# Searching crystals of space group I4_1/amd for a given volume per atom

Which of 15 crystals of space group I4_1/amd has a volume per atom of 17.29 Å³, within 0.50 Å³? Candidates are calculated one at a time, using PBE in VASP.

The mean atomic mass of all candidates is already at hand:

<table>
<tr><th>candidate</th><th>mean atomic mass (u)</th></tr>
<tr><td>TmFe8CoGe2</td><td>68.3</td></tr>
<tr><td>LuV2Zn9</td><td>72.1</td></tr>
<tr><td>MnZnO2</td><td>38.1</td></tr>
<tr><td>CoNiSi4</td><td>38.3</td></tr>
<tr><td>ZnCdF4</td><td>42.3</td></tr>
<tr><td>Cu2PbO2</td><td>73.3</td></tr>
<tr><td>Cr2AuPb2</td><td>143.1</td></tr>
<tr><td>NiIr2Sn2</td><td>136.1</td></tr>
<tr><td>CaSi2</td><td>32.1</td></tr>
<tr><td>PdPt</td><td>150.8</td></tr>
<tr><td>FeB</td><td>33.3</td></tr>
<tr><td>SmNi9Pb2</td><td>91.1</td></tr>
<tr><td>AgReS4</td><td>70.4</td></tr>
<tr><td>HoNi9Si2</td><td>62.4</td></tr>
<tr><td>Cu2SiO4</td><td>31.3</td></tr>
</table>

Among crystals of space group I4_1/amd, a higher mean atomic mass mostly goes with a larger volume per atom. Earlier results show this. The choice of candidate follows it.

The search starts with LuV2Zn9. The result is 16.11 Å³. The result is too low. Next is Cu2PbO2, with a higher mean atomic mass (73.3 u). It gives 15.59 Å³. Cu2PbO2 breaks the rule of thumb. Its result lies further from the target. So the mean atomic mass is not all that counts. Since the result was too low, we chose SmNi9Pb2, with a higher mean atomic mass (91.1 u). Its result was 14.69 Å³. The result for SmNi9Pb2 moved away from the target. This goes against the rule of thumb. The mean atomic mass alone does not decide the outcome. Since the value lies below the target, NiIr2Sn2 is chosen for its higher mean atomic mass of 136.1 u. Its result is 17.56 Å³. This crystal fits the requirement. No further candidates are needed.